The effective hole mass of Si5GeN8 (Pm) is to be brought to 1.15 mₑ, within 0.02 mₑ, by adjusting the biaxial strain in the (001) plane. All runs use PBE in VASP. The admissible settings are limited to -1.5, -0.75, 0, +0.75 and +1.5 %.

The search begins at −0.75 %, which gives 1.12 mₑ. A second run is needed to find the direction, the first value being too low. It is made at 0 % and gives 1.11 mₑ. The change moved away from the target. The next run is therefore made on the opposite side, at −1.5 %, and yields 1.20 mₑ. The results for the adjacent settings −1.5 % and −0.75 % enclose the target of 1.15 mₑ, yet both lie outside the tolerance. The search thus ends without a match. The better of the two is −0.75 %, at 1.12 mₑ. Linear interpolation between the results indicates a crossing at about −1.03 %.